Finding a crystal with a given formation energy among crystals that contain tellurium

Aim of this series: pick out, from 12 crystals that contain tellurium, a crystal with a formation energy of -0.291 eV/atom within 0.020 eV/atom, calculating one candidate at a time with SevenNet-l3i5+D3(BJ) in SevenNet. Listed below is the mean atomic mass of each candidate, known in advance.

| candidate | mean atomic mass (u) |
|---|---|
| InSbTeSe2 (R3m) | 104.4 |
| CdHgTeSe (R3m) | 129.9 |
| BiSbTe3 (R3m) | 142.7 |
| AgBiTeCl2 (Cmcm) | 103.1 |
| Cd3HgTe2Se2 (P3m1) | 118.9 |
| Mg4ZnCdTe6 (Cm) | 86.7 |
| GaInTe2 (P-6m2) | 109.9 |
| Ga6TeSe2S3 (Cm) | 66.7 |
| BiSb3Te6 (Cm) | 134.0 |
| Bi4Sb4Te10SeS (P1) | 135.5 |
| BaMgTeSe (R3m) | 92.1 |
| GaIn3Te2Se2 (P3m1) | 103.4 |

The next candidate was chosen using earlier results for crystals that contain tellurium, in which a higher mean atomic mass mostly came with a higher formation energy.

1. Started with Bi4Sb4Te10SeS, which gave -0.214 eV/atom.
2. Since the value was too high, the next candidate needed a lower mean atomic mass. CdHgTeSe, at 129.9 u, was run and gave -0.274 eV/atom.

That matched the target of -0.291 eV/atom within the tolerance, and the search among crystals stopped here.